This example shows how to search for the pressure that brings the lattice parameter c of LaNi2Sn2 (I4/mmm) to 10.52 Å, within 0.01 Å. Each run is a MACE-MPA-0 calculation in MACE 0.3.16. Only the following settings are available for the runs: 0, 2, 4 and 8 GPa.

We begin at 8 GPa, which gives 10.37 Å. With the value currently too low, we can use the fact that pressure usually shortens the lattice parameters. This points us to 4 GPa, which gives 10.45 Å. If we draw a straight line through the last two results, it meets the target at roughly 0.5 GPa. We therefore run at 0 GPa, the closest available setting, and get 10.55 Å. The last two runs define a straight line, which crosses the target near 1.2 GPa. The closest setting on offer is 2 GPa. It gives 10.50 Å. Between the neighbouring settings 0 GPa and 2 GPa, the result passes the target of 10.52 Å, yet neither lands within the tolerance. The search therefore ends without a match. The nearest result is 10.50 Å, for 2 GPa, and interpolating in a straight line puts the target at about 1.2 GPa.